We looked for the biaxial strain in the (10-10) plane at which PtTe2 (CdI2 type) has a mean nearest-neighbour distance of 2.717 Å, to within 0.001 Å, using PBE in VASP. The possible settings were -1.5, -1, -0.5 and 0 %, and runs were restricted to these.

The search began at 0 %. The result was 2.724 Å.

Because stretching a crystal usually moves its atoms apart and the last result was too high, the next setting followed directly: -1 %. Its run gave 2.717 Å. It lay within the tolerance, and the search stopped there.